Here is how I searched 8 crystals that contain cobalt for a degree of spin polarisation near the Fermi level of 98 %, to within 3 %. Each candidate was calculated separately with PBEsol in Quantum ESPRESSO. The crystal structures I started from were relaxed with LDA. I already had the mean atomic mass for all of them:

```
candidate	mean atomic mass (u)
CoNiC2O6 (R-3)	23.76
TiFeCoRe (P4mm)	87.21
TiIn2CoO6 (P-6m2)	43.24
MnCoAgSn (F-43m)	85.11
Fe2CoNiB4 (Pm)	34.07
ZnCoO2 (P3m1)	39.08
FeCoC2O6 (R-3)	23.48
Fe3Co3Si2 (R3m)	50.06
```

I chose with one rule in mind: for crystals that contain cobalt, earlier results show the mean atomic mass and the degree of spin polarisation near the Fermi level mostly move in opposite directions, so a higher mean atomic mass points to a lower degree of spin polarisation near the Fermi level. First up was TiIn2CoO6, at 58 %. That was too low. I tried CoNiC2O6 next, with a mean atomic mass of 23.76 u, which is lower, and found 99 %. So this one fits, and I did not need to look further.